**How the strain along a shortest lattice vector under uniaxial stress was adjusted to set the minimum direct gap of GaIn2Se3 (single layer)**

For GaIn2Se3 (single layer), we looked for the strain along a shortest lattice vector under uniaxial stress at which the minimum direct gap was 1.72 eV, give or take 0.01 eV. We ran WC in GPAW 26.7.0 at one setting after another. As a first step, done beforehand, the crystal structures had been relaxed with PBEsol. We restricted ourselves to -1, -0.5, 0, +0.5 and +1 %, because no calculations could be carried out at any other setting.

At 0 %, the first calculation gave 1.76 eV. That was too high. To learn which way the value changed, we ran a second calculation at +1 %, which gave 1.69 eV. From the last two points, a straight line gave about +0.57 % for the target. The nearest available setting was +0.5 %. It gave 1.72 eV. That was close enough, and the search ended here.